Among 8 crystals of four elements, we look for one whose minimum direct gap is 0.197 eV, to within 0.030 eV. Each candidate is calculated separately with PBEsol+D3(BJ), using PySCF 2.15.1. All structures had first been relaxed with r2SCAN, and the calculations were then done on those structures.

Below, the candidates are listed with their mean atomic mass, which we know beforehand.

\begin{tabular}{lr}
\hline
candidate & mean atomic mass (u) \\
\hline
CsPbI2Br (P4/mmm) & 134.76 \\
AlGaInP3 (P3m1) & 50.74 \\
Cd5TeSe2S2 (I-4m2) & 91.17 \\
CsGeI2Br (P4/mmm) & 107.85 \\
Ca2SiGeO6 (Fm-3m) & 27.69 \\
Pb5TeSe2S2 (I-4m2) & 138.57 \\
Al4SbAsP2 (R3m) & 45.82 \\
Sr2SiGeO6 (Fm-3m) & 37.19 \\
\hline
\end{tabular}

For crystals of four elements, earlier results suggest a simple trend: the mean atomic mass and the minimum direct gap tend to move in opposite directions, so a higher mean atomic mass mostly means a smaller minimum direct gap. We let this trend guide the search.

We begin with Sr2SiGeO6, which gives 1.148 eV.

This is too high, so we turn to a crystal with a higher mean atomic mass: CsGeI2Br, whose mean atomic mass is 107.85 u. It gives 0.213 eV.

The result lies within the tolerance, which makes this the crystal sought. No further candidates need to be checked.